### Searching over the biaxial strain in the (100) plane for a target density in NiCuAg4Sn2 (Pm)

For NiCuAg4Sn2 (Pm), which biaxial strain in the (100) plane gives a density of 9.23 g/cm³, to within 0.01 g/cm³? Calculations with PET-OMat-S, run in UPET 0.3.1, will tell us. Calculations can only be run at the following settings: 0, +0.8, +1.6 and +2.4 %.

Starting at 0 %, we obtain 9.36 g/cm³.

The value so far is too high. Since stretching a crystal usually lowers its density, the next setting should be +1.6 %, which gives 9.25 g/cm³.

The direction was right but the step too short, so we continue to +2.4 %, which gives 9.20 g/cm³.

The search ends without a match. Settings +1.6 % and +2.4 % are neighbours and their results lie on either side of 9.23 g/cm³, but both miss the tolerance. Of the two, +1.6 % comes closest with 9.25 g/cm³. Joining the two results with a straight line gives an estimate of about +1.92 % for the target.